### Finding a target maximum zone-centre phonon frequency without LO shift among crystals that contain cadmium

The task is to find, among 12 crystals that contain cadmium, one whose maximum zone-centre phonon frequency without LO shift is 166.9 cm⁻¹ within 10.0 cm⁻¹. The maximum zone-centre phonon frequency without LO shift comes from PET-MAD-S 1.6 calculations in UPET, run for one candidate at a time. The following list gives the mean atomic mass of each candidate, known in advance.

```
candidate     structure  mean atomic mass (u)
K2Ga3Cd3            R3m                  78.1
SrCd3O4           Pm-3m                  61.1
Na2CdAu4S4         Ibam                  97.7
CsLaCdN2         Cmc2_1                  82.4
CdHg2Te2Se         P3m1                 141.3
CdZnS2           Pmc2_1                  60.5
CdPd2       cubic Laves                 108.4
Cd2Ge2AsP3           C2                  67.2
CdSiPb         P6_3/mmc                 115.9
Ca2CdSe2F2        P-4m2                  55.5
ZnCdSe2          Pmc2_1                  83.9
CdHgAsBr            R3m                 117.0
```

Among crystals that contain cadmium, a higher mean atomic mass has mostly gone with a lower maximum zone-centre phonon frequency without LO shift in earlier results, so the next candidate is chosen accordingly.

For CsLaCdN2, the first candidate, the result is 498.2 cm⁻¹. The result is above the target, so I moved to a crystal with a higher mean atomic mass, namely CdHg2Te2Se at 141.3 u. It gives 165.1 cm⁻¹. With this result inside the tolerance, the search is complete after two runs.